Ba2TaBiO6 (Fm-3m): finding the biaxial strain in the (001) plane that gives a chosen volume per atom

I looked for the biaxial strain in the (001) plane at which the volume per atom of Ba2TaBiO6 (Fm-3m) hits 16.16 Å³ (tolerance 0.03 Å³), using PBE in Quantum ESPRESSO 7.5. Runs are only available at -0.8, 0, +0.8 and +1.6 %.

First run at +0.8 %, result 16.53 Å³. Since stretching a crystal usually gives it more volume and the value so far is too high, 0 % is the next setting to try. It gives 16.34 Å³. Drawing a straight line through the last two results gives about −0.76 %. At −0.8 %, the closest setting, the result is 16.15 Å³. Close enough to 16.16 Å³, so that ends the search after three runs.